## Working out the biaxial strain in the (0001) plane needed for a given mean nearest-neighbour distance in MgNiO2 (R-3m)

We wanted to find the biaxial strain in the (0001) plane at which MgNiO2 (R-3m) had a mean nearest-neighbour distance of 2.0961 Å, give or take 0.0020 Å. For that we ran PBEsol in VASP. Only the settings -2.4, -1.2, 0, +1.2 and +2.4 % are admissible for the calculations.

At 0 %, the starting point, the calculation gave 2.0862 Å. At this point the value was too low. We knew that stretching a crystal usually moves its atoms apart, so we moved to +2.4 %, which gave 2.1065 Å. Going by a straight line through the two latest results, the target sat at roughly +1.2 %. The closest setting on offer was +1.2 %, which came out at 2.0966 Å. This was close enough to 2.0961 Å, so no further runs were needed.